## Setting the thickness of a film with (11-20) faces to get the target mean nearest-neighbour distance for SiC (R-3m)

I wanted to find the thickness of a film with (11-20) faces at which SiC (R-3m) has a mean nearest-neighbour distance of 1.703 Å (tolerance 0.003 Å), so I ran UPET 0.3.1 with PET-OMat-S at several settings. Any run I do has to be at one of 4.6, 6.2, 7.7 and 9.3 Å, as no other settings are possible.

I began with 7.7 Å, which gave 1.691 Å.
Since the value was too low and one run says nothing about the direction, I checked 9.3 Å too and found 1.702 Å.
This is close enough to 1.703 Å, and the search ended with that run.